The question is which biaxial strain in its plane brings the film height of CrCoS2Br2 (single layer) to 5.566 Å within 0.005 Å. I calculate this with PBE in GPAW. Runs were possible only at -1, -0.5, 0, +0.5 and +1 %, so the answer is limited to these settings.

Starting at +0.5 %, I get 5.541 Å. The result lies below the target, but the direction is not yet clear from one run, so I try −0.5 %. That gives 5.588 Å. A linear estimate from the last two runs puts the target near −0.03 %, so I run at 0 %, the closest available setting. It gives 5.565 Å. This falls within the tolerance, so I ended the search.